Which of 14 crystals of three elements has a volume per atom of 17.9 Å³, within 0.7 Å³? To answer this, the volume per atom is calculated with r2SCAN+D3(BJ) in the unnamed code for one candidate after another.

For each candidate, the mean atomic mass is already known and is given in the following table.

```
candidate,structure,mean atomic mass (u)
CaHfBr6,Pmma,87.25
BiSeBr,Pnma,122.62
LiPO2,P3m1,17.48
As3PTe6,Cm,102.13
SiGeO4,Cmmm,27.45
WMoS4,P-6m2,68.01
Sc3B5N8,P3m1,18.81
Ga2CdSb2,Cmmm,99.08
CuSn3O4,Pmm2,60.46
CaGaO,P4/nmm,41.93
ZnGa2S4,R-3m,47.58
SrTiO3,P6_3/mmc,36.70
TiNbSe,P4/nmm,73.25
ScInSe3,P3m1,79.34
```

Since earlier results for crystals of three elements mostly pair a higher mean atomic mass with a larger volume per atom, the mean atomic mass of each candidate serves as a guide to its volume per atom.

Starting with Sc3B5N8, the calculated volume per atom is 10.0 Å³. Since the value is too low, the next choice is CuSn3O4, with a higher mean atomic mass of 60.46 u. The result is 16.9 Å³. A straight line through the last two results puts the target at a mean atomic mass of about 66.50 u. Of the candidates left, WMoS4 comes nearest, at 68.01 u, and it gives 17.9 Å³. That value is close enough to 17.9 Å³, so this crystal is the one sought, found after three runs.